The search covers 8 films with (11-20) faces and seeks a surface energy of 0.6 J/m², within 0.1 J/m². The surface energy of each candidate is calculated separately with PET-OMAD-S in UPET 0.3.1. The following table reports the mean nearest-neighbour distance of each candidate from earlier calculations.

\begin{tabular}{lrrr}
\hline
candidate & crystal structure & film & mean nearest-neighbour distance (Å) \\
\hline
Al3As2P(11-20) & P3m1 & 5.9 Å & 2.39 \\
CdSnAs2(11-20) & R-3m & 4.0 Å & 2.53 \\
TaNbCN(11-20) & P3m1 & 7.5 Å & 2.10 \\
In2CN(11-20) & R-3m & 5.0 Å & 2.28 \\
TaNbC2(11-20) & R-3m & 9.4 Å & 2.15 \\
ScHfSi(11-20) & P6\_3/mmc & 4.7 Å & 2.78 \\
Ti2NCl(11-20) & P-6m2 & 9.0 Å & 2.15 \\
Ni2Ge(11-20) & P6\_3/mmc & 7.9 Å & 2.35 \\
\hline
\end{tabular}

Among films with (11-20) faces, a larger mean nearest-neighbour distance mostly goes with a smaller value of surface energy, according to earlier results. The search makes use of this.

First, In2CN(11-20) is calculated, giving a surface energy of 1.3 J/m².

Because the result is too high, Al3As2P(11-20) is calculated next. Its mean nearest-neighbour distance of 2.39 Å is larger, and it yields 0.9 J/m².

A straight line through the last two results places the target at a mean nearest-neighbour distance of about 2.47 Å. Of the remaining candidates, CdSnAs2(11-20) comes closest with 2.53 Å, and it gives 0.4 J/m².

Taken together with the rule that guided the search, the results so far place the mean nearest-neighbour distance of the wanted crystal between 2.39 Å and 2.53 Å. None of the untried candidates has a mean nearest-neighbour distance in that interval, so the search ends here after three runs. The closest result was that of CdSnAs2(11-20), at 0.4 J/m².